The question was which of 15 crystals that contain tantalum had an effective electron mass of 0.85 mₑ, within 0.03 mₑ. We calculated the effective electron mass one candidate at a time, with LDA in SIESTA. A prior relaxation with PBEsol supplied the crystal structures. The minimum direct gap of every candidate was already known from earlier calculations. Here they are.

```
candidate          structure  minimum direct gap (eV)
Cs3TaNb2O9              Cmmm                    1.351
ScTaPb2O6               Pmm2                    2.522
TaAgO3      cubic perovskite                    2.059
YTaO4                   P2_1                    3.171
MgTa2O6                 Cmmm                    2.445
TaPb2BiO6               Amm2                    1.826
KLiTaNbSe6                R3                    0.545
K2TaSbO6              P4/mmm                    1.139
TaAlO4                  Pbcn                    3.220
Na2TaNbO6                 Pm                    2.204
ScTaGe2O6               Pmm2                    2.905
Y2TaNbO8                Pnc2                    2.977
Mg2ScTaO6               Pmm2                    2.481
ScTaSn2O6               Pmm2                    2.156
Ba2ScTaO6             P4/mmm                    2.799
```

Among crystals that contain tantalum, a larger minimum direct gap had mostly gone with a larger effective electron mass in earlier results. We used this to choose.

Ba2ScTaO6 was calculated first. The effective electron mass was 0.54 mₑ. Too low. The next candidate needed a larger minimum direct gap. TaAlO4 had 3.220 eV and gave 0.84 mₑ. The crystal matched the target. We stopped here.